We look for a volume per atom of 14.219 Å³, within 0.200 Å³, among 12 crystals of two elements. One crystal is calculated at a time. The method is HSE06, and the program is the unnamed code.

Each candidate has a known mean atomic mass. These values are listed here.

```json
[
  {"candidate": "GeN2 (Pa-3)", "mean atomic mass (u)": 34},
  {"candidate": "CuW (Pmma)", "mean atomic mass (u)": 124},
  {"candidate": "Pt2Si (P-62m)", "mean atomic mass (u)": 139},
  {"candidate": "Ti3N2 (R-3m)", "mean atomic mass (u)": 34},
  {"candidate": "Al5Rh (I4/mcm)", "mean atomic mass (u)": 40},
  {"candidate": "TaAl5 (R32)", "mean atomic mass (u)": 53},
  {"candidate": "Cr3Ge (P6_3/mmc)", "mean atomic mass (u)": 57},
  {"candidate": "TaO2 (P4_2/mnm)", "mean atomic mass (u)": 71},
  {"candidate": "Ta3Rh (Pm-3n)", "mean atomic mass (u)": 161},
  {"candidate": "Pt4W (I4/m)", "mean atomic mass (u)": 193},
  {"candidate": "CrP (NiAs type)", "mean atomic mass (u)": 41},
  {"candidate": "MoP (P6_3/mmc)", "mean atomic mass (u)": 63}
]
```

The choice of candidate relies on earlier results for crystals of two elements. In those results, the volume per atom is mostly larger where the mean atomic mass is higher.

The search starts with Pt4W. The result is 15.067 Å³.

The last result is too high. A lower mean atomic mass should help, so Pt2Si (139 u) is calculated. It gives 14.403 Å³.

This matches the target of 14.219 Å³ within the tolerance. The search ends with this crystal.